# Finding a crystal with a given change in volume per atom among point defects in crystals that contain gallium

The question is this. Which of 10 point defects in crystals that contain gallium has a change in volume per atom of 0.59 %, within 0.10 %? The change in volume per atom is calculated for one candidate at a time, with GFN1-xTB in tblite. The table below gives the distance to the site's neighbours of each candidate, taken from earlier calculations.

| candidate | crystal structure | defect | mean distance to neighbours (Å) |
|---|---|---|---|
| Ga4As3P | P-43m | Si-doped, cell of 32 atoms | 2.354 |
| Ga3InAs4 | P-43m | Zn-doped, cell of 32 atoms | 2.542 |
| Al4Ga2As5P | P3m1 | 6.25% Be | 2.335 |
| GaAlAs2 | P3m1 | 16.7% Ge | 2.445 |
| Ga5BAs6 | P3m1 | Mg-doped, cell of 48 atoms | 2.466 |
| Ga8As7P | Pm | 6.25% Sn | 2.666 |
| AlGa2In2P5 | Cm | Sn-doped, cell of 30 atoms | 2.579 |
| Al4Ga3As7 | R3m | Zn-doped, cell of 42 atoms | 2.533 |
| Al2GaIn3P6 | P3m1 | 16.7% Sn | 2.817 |
| Al5GaAs6 | Pmm2 | C-doped, cell of 24 atoms | 2.067 |

The choice is guided by a trend. For point defects in crystals that contain gallium, those with a larger distance to the site's neighbours mostly show a larger change in volume per atom.

A first calculation, for Mg-doped Ga5BAs6, gives a change in volume per atom of 1.79 %. Too high. We move to a smaller distance to the site's neighbours and select Si-doped Ga4As3P, with 2.354 Å. There the value is 0.62 %. With this result the target is met. The search ends here.